The search covers 8 crystals of space group P6_322 and stops at one whose formation energy is 0.2956 eV/atom, within 0.0200 eV/atom. Calculations use r2SCAN in GPAW 26.7.0, one candidate per run.

Earlier calculations give the mean nearest-neighbour distance of each candidate, listed below.

```
candidate  mean nearest-neighbour distance (Å)
Cu5Mo                                    2.569
TaCu5                                    2.570
NbCu5                                    2.570
Al5W                                     2.739
Al5Mo                                    2.739
Cu5W                                     2.572
TaAl5                                    2.780
NbAl5                                    2.788
```

Earlier results for crystals of space group P6_322 show that those with a larger mean nearest-neighbour distance mostly have a lower formation energy. The search uses this to choose the next candidate.

The first run, for TaCu5, yields a formation energy of 0.1790 eV/atom. Since the value is below the target, a crystal with a smaller mean nearest-neighbour distance is chosen next. This is Cu5Mo, at 2.569 Å, and it gives 0.3091 eV/atom. That is within the tolerance, which ends the search with this crystal.